**Finding the biaxial strain in the (001) plane that gives Cu2Ag3Au3 (P-4m2) the volume per atom we want**

We want to find the biaxial strain in the (001) plane at which Cu2Ag3Au3 (P-4m2) has a volume per atom of 16.73 Å³, give or take 0.02 Å³. To get there, we run PBE in SIESTA. The runs are limited to -3, -1.5, 0, +1.5 and +3 %, with nothing in between.

At 0 %, the result is 16.69 Å³. So far the result is too low. The physics helps here: stretching a crystal usually gives it more volume. Following that, we pick +3 %, which comes out at 16.86 Å³. Somewhere between 0 % and +3 % is where we want to be. At +1.5 %, which lies in that range, we get 16.79 Å³. At this point there's nothing left to try: 0 % and +1.5 % are neighbours, 16.73 Å³ lies between their results, and both are outside the tolerance. The nearer one is 0 %, giving 16.69 Å³. A linear estimate places the target at about +0.6 %.